The task is to find the biaxial strain in the (0001) plane at which GaIn3Te2Se2 (P3m1) has a mean nearest-neighbour distance of 2.684 Å, to within 0.001 Å. The calculations use LDA in CP2K 2026.2. The data set covers the settings 0, +0.8, +1.6 and +2.4 % and no others.

We begin at 0 %, where the calculation gives 2.664 Å. Because stretching a crystal usually moves its atoms apart, a result that is too low tells us which side to search on. The next run uses +0.8 % and gives 2.670 Å. The last two results, joined by a straight line, reach the target at about +2.67 %. Taking the nearest available setting, +2.4 %, gives 2.684 Å. This meets the target within the tolerance, and the search stops after three runs.